A crystal of specified volume per atom from crystals of space group Pm that contain fluorine

PBE+U calculations in VASP, one candidate at a time, seek a volume per atom of 11.5 Å³ (within 0.1 Å³) among 10 crystals of space group Pm that contain fluorine.

Known mean atomic mass of the candidates:

```
candidate	mean atomic mass (u)
KNa3Ni4F12	28.5
Na3LiNi4F12	26.9
KLi3Fe4F12	25.6
NaFe4Ag3F12	39.9
KNa3Co4F12	28.6
KNa3Mn4F12	27.8
Li2V3O4F4	23.6
Al3Co5O9F	29.9
RbFe4Ag3F12	43.0
Gd3SOF5	61.5
```

For crystals of space group Pm that contain fluorine, earlier results link a higher mean atomic mass mostly to a larger volume per atom. The search uses this to choose candidates.

Starting with NaFe4Ag3F12 gives 13.4 Å³. This is too high, so a crystal with a lower mean atomic mass comes next: Li2V3O4F4, with 23.6 u. It gives 11.5 Å³. This crystal meets the target 11.5 Å³ within the tolerance and ends the search after two runs.